We want the mean nearest-neighbour distance of YB2 (P6/mmm) to be 2.152 Å, within 0.002 Å. The question is which strain along [11-20] under uniaxial stress gives this. Calculations with PET-MAD-S 1.6 in UPET answer it. A calculation is possible at -3, -2, -1 and 0 %, but at no other setting.

We start at 0 %. The result is 2.180 Å. The value so far is too high. We know that stretching a crystal usually moves its atoms apart. So the next setting is -2 %, on the side this points to. It gives 2.153 Å. The result lies within the tolerance. We are done after two runs.